I am looking for a crystal among 9 films that contain silicon whose ionisation energy is 5.77 eV, within 0.10 eV. Each candidate is calculated in turn with LAK in VASP. The structures used here come from earlier relaxations with PBE. Below, the candidates are listed with their band gap, taken from earlier calculations.

\begin{tabular}{lrrr}
\hline
candidate & crystal structure & film & band gap (eV) \\
\hline
Mg2TiSiO6(0001) & – & 9 Å, Si at the surface & 4.0 \\
SiO2(0001) & P3\_221 & 9.2 Å & 4.1 \\
Y2Si3N4O3(100) & P-42\_1m & 3.8 Å & 3.0 \\
Y2Si2O7(110) & – & 11 Å, O at the surface & 4.6 \\
SiGe2Sn(11-20) & R3m & 4.2 Å, H-capped & 2.3 \\
MgSiN2(010) & Pna2\_1 & 9.7 Å & 3.4 \\
SiC(10-10) & P6\_3mc & 10.7 Å, H-capped & 3.4 \\
LiSi2N3(110) & Cmc2\_1 & 13.8 Å & 4.3 \\
Y2Si2SeO6(110) & – & 11 Å, Se at the surface & 4.4 \\
\hline
\end{tabular}

For films that contain silicon, earlier results suggest that a larger band gap mostly goes with a higher ionisation energy, and the choice of candidates follows this. First candidate: SiGe2Sn(11-20), with an ionisation energy of 5.20 eV. The result is below the target. I turn to a crystal with a larger band gap, Y2Si3N4O3(100) (3.0 eV), which gives 5.28 eV. The value falls short, so I move to MgSiN2(010), where the band gap is larger (3.4 eV). It gives 5.74 eV. So this is the crystal that fits the target of 5.77 eV. The search ends after three runs.